## Setting the band gap of ZrSiO4 (R-3m) through the pressure

This section describes how I searched for the pressure at which the band gap of ZrSiO4 (R-3m) equals 4.06 eV within 0.01 eV, with calculations at the WC level in SIESTA. Only 0, 2, 4 and 6 GPa can be used as settings.

I started at 0 GPa, which gives 4.25 eV. First run: an extreme setting, and the value is too high. There is nothing further out in that direction, so the search moves the other way. 2 GPa gives 4.16 eV.

Drawing a straight line through the two most recent results puts the target at roughly 4.2 GPa. The nearest setting I can use is 4 GPa. It gives 4.06 eV. That is close enough to the target of 4.06 eV, and no further runs were needed.